I looked among 9 crystals that contain aluminium for a minimum direct gap of 0.545 eV, within 0.100 eV. The minimum direct gap was calculated for one candidate after another, with PBE in SIESTA. All calculations start from structures that I relaxed earlier with LDA. I already had the mean atomic mass for each candidate, as given below.

| candidate | structure | mean atomic mass (u) |
|---|---|---|
| GaAlSb2 | R3m | 85.1 |
| GaAlN2 | Cm | 31.2 |
| La2AlGaO6 | R-3 | 47.1 |
| ScAlInN3 | C2/m | 38.1 |
| Sc2AlGaO6 | P-6m2 | 28.3 |
| NbAlO4 | P-4m2 | 30.6 |
| NbAlSiGeO8 | I-4m2 | 29.0 |
| Sc2AlIn3N6 | C2/m | 45.4 |
| Al4Sb2AsP | Ama2 | 57.2 |

I relied on a trend seen in earlier results for crystals that contain aluminium: where the mean atomic mass is higher, the minimum direct gap mostly falls.

A first run for NbAlO4 gives 2.227 eV.

Too high, so I looked for a higher mean atomic mass and took Al4Sb2AsP (57.2 u). The result is 0.965 eV.

That is too high, so I turned next to a crystal with a higher mean atomic mass: GaAlSb2, whose mean atomic mass is 85.1 u. It gives 0.546 eV.

This is the crystal sought, with a value that matches 0.545 eV within the tolerance.